# Selecting one of the crystals that contain cadmium by its formation energy

Which of 11 crystals that contain cadmium has a formation energy of −1.480 eV/atom, within 0.040 eV/atom? The formation energy is calculated for one candidate at a time with PBE in VASP 6.6.1.

The table below gives the mean nearest-neighbour distance of each candidate, taken from earlier calculations.

| candidate | mean nearest-neighbour distance (Å) |
|---|---|
| SrCd3Se4 (Pm-3m) | 2.96 |
| La2CdSi (Amm2) | 2.99 |
| MgCd2SnO4 (Amm2) | 2.08 |
| CdPbS2 (Pmn2_1) | 2.63 |
| MnCdTe2 (P312) | 2.94 |
| CdGeTeSe (R3m) | 2.86 |
| Cd2SeSO8 (C2/m) | 1.70 |
| CdSeO4 (Pmn2_1) | 1.78 |
| LiCdAsO4 (I-4) | 1.84 |
| Cd8TeSe6S (F-43m) | 2.66 |
| In4CdAs4S (R3m) | 2.63 |

In crystals that contain cadmium, mean nearest-neighbour distance and formation energy mostly rise together, according to earlier results. So a larger mean nearest-neighbour distance points to a higher formation energy. This guides the choice.

The first candidate is SrCd3Se4. Its formation energy comes out at −0.807 eV/atom.

The result lies above the target. Next is MgCd2SnO4, with a smaller mean nearest-neighbour distance of 2.08 Å. It gives −1.359 eV/atom.

The linear estimate from the last two results is a mean nearest-neighbour distance of about 1.89 Å. Among the remaining candidates, LiCdAsO4 is nearest, with 1.84 Å. The result is −1.495 eV/atom.

This is the crystal that was sought. The search ends.